At which biaxial strain in the (001) plane does KLaZr2O6 (I-42m) reach a mean nearest-neighbour distance of 2.1761 Å, within 0.0010 Å? I worked this out with r2SCAN calculations in VASP. The setup allows runs at -3.6, -2.4, -1.2 and 0 %, but not at any other setting.

The first run, at 0 %, gave 2.2029 Å. With the current value too high, and given that stretching a crystal usually moves its atoms apart, the sensible next step was -2.4 %. It produced 2.1841 Å.

A linear estimate from the last two runs gives about -3.4 %. Running at -3.6 %, the nearest setting available, gave 2.1757 Å. Since that falls inside the tolerance, no further runs were needed. In total it took three runs.